In this exercise, we look for the biaxial strain in the (010) plane at which Fe2NiPt (Cmmm) has a mean nearest-neighbour distance of 2.5189 Å, to within 0.0040 Å. The calculations use PBEsol in GPAW. In this exercise, calculations are limited to -3, -2, -1 and 0 %.

The calculation at 0 % comes out at 2.5684 Å. We move to -1 %, since the value so far is too high and stretching a crystal usually moves its atoms apart. This run gives 2.5427 Å.

A straight line through the last two runs reaches the target at about -1.9 %. The nearest available setting is -2 %, which gives 2.5170 Å. That meets the target of 2.5189 Å within the tolerance, and the search ends.